Locating the biaxial strain in its plane that yields a desired mean nearest-neighbour distance for MgSn3O4 (single layer)

For MgSn3O4 (single layer), we vary the biaxial strain in its plane until the mean nearest-neighbour distance matches 2.106 Å to within 0.001 Å, calculated with PET-OMat-S+D3(BJ) in UPET. Runs can be carried out only at -0.75, 0, +0.75 and +1.5 %, with no intermediate settings.

A first calculation at -0.75 % returns 2.102 Å. The value obtained so far is too low. It is known that stretching a crystal usually moves its atoms apart, so the search moves to 0 % and obtains 2.108 Å. No available setting meets the tolerance. The target 2.106 Å falls between the results for -0.75 % and 0 %, of which 0 % comes closest at 2.108 Å, and a straight line between them reaches the target near -0.25 %.